**The biaxial strain in the (001) plane at which MoSi2 (I4/mmm) reaches a given Drude plasma energy**

Search for the biaxial strain in the (001) plane that brings the Drude plasma energy of MoSi2 (I4/mmm) to 2.203 eV, within 0.030 eV. The values are calculated with PBEsol in VASP. The calculations can be done at -2.4, -1.2, 0, +1.2 and +2.4 % and at no other setting.

A first calculation at 0 % yields 2.409 eV.

A second run is needed to find the direction, since the value is too high. At +2.4 % it gives 2.189 eV.

The result is close enough to the target 2.203 eV. No further run is needed.